The task is to find the biaxial strain in the (001) plane at which the mean nearest-neighbour distance of Ge3SnSe4 (C2/m) reaches 2.7562 Å, within 0.0010 Å. Calculations with PBEsol in GPAW 26.7.0 answer it. The search is limited to -1, -0.5, 0, +0.5 and +1 %. Runs cannot be made at any other setting.

A first calculation at 0 % gives 2.7615 Å.
The value so far is too high. It is known that stretching a crystal usually moves its atoms apart. The next setting is therefore -1 %. It gives 2.7511 Å.
The last two runs suggest, on a straight line, a setting of about -0.51 %. The nearest available one is -0.5 %. At -0.5 %, the value is 2.7567 Å.
That is close enough to 2.7562 Å. No further runs are needed.